Adjusting strain along [001] under uniaxial stress to reach a target transverse strain in BaCdBiF (P4/nmm)

The aim is to find the strain along [001] under uniaxial stress at which the transverse strain of BaCdBiF (P4/nmm) reaches −0.48 %, within 0.05 %, using PBE calculations in the unnamed code. The available settings are -2, -1, +1 and +2 %, and runs at settings in between are not possible.

At +1 %, the first result is −0.26 %.

So far the result is too high. It is known that a crystal that is stretched in one direction usually shrinks across it. Following this, the search moves to +2 % and obtains −0.51 %. Being within the tolerance, this result concludes the search.